**Searching crystals that contain potassium for a crystal with a given maximum zone-centre phonon frequency without LO shift**

Target: a maximum zone-centre phonon frequency without LO shift of 195.8 cm⁻¹, within 10.0 cm⁻¹, among 14 crystals that contain potassium. Each candidate is calculated with PBE in GPAW 26.7.0, one after the other.

Earlier calculations give the mean nearest-neighbour distance of each candidate, listed below.

| candidate | structure | mean nearest-neighbour distance (Å) |
|---|---|---|
| KNbSe2 | P6_3/mmc | 2.791 |
| K2Ca2BiAs | P4mm | 3.202 |
| K4SnS4 | P-43m | 2.790 |
| K2CdSiSe4 | I-4 | 2.624 |
| KNaZn2F6 | Fm-3m | 2.214 |
| KMgSb | P4/nmm | 3.170 |
| KNa2SbCl6 | P4/m | 2.777 |
| KTl2Bi | Heusler | 3.530 |
| CsKTeCl6 | F-43m | 2.822 |
| K2LiSb | Cmcm | 3.141 |
| K2Sn2SbP | P3m1 | 3.007 |
| CsKPdBr4 | Pmmm | 2.805 |
| KInSn | half-Heusler | 3.227 |
| RbKAu2 | Heusler | 3.561 |

Among crystals that contain potassium, a larger mean nearest-neighbour distance mostly goes with a lower maximum zone-centre phonon frequency without LO shift, according to earlier results. This guides the choice of candidates. The first candidate is K4SnS4, with a maximum zone-centre phonon frequency without LO shift of 317.3 cm⁻¹. The result is too high, so the next candidate has a larger mean nearest-neighbour distance: KMgSb, with 3.170 Å. It gives 260.1 cm⁻¹. Too high. The next candidate, KInSn, has a larger mean nearest-neighbour distance of 3.227 Å and gives 155.5 cm⁻¹. Since the value is below the target, a crystal with a smaller mean nearest-neighbour distance is chosen next. This is K2Ca2BiAs, at 3.202 Å, and it gives 199.4 cm⁻¹. This crystal meets the target of 195.8 cm⁻¹, found after four runs.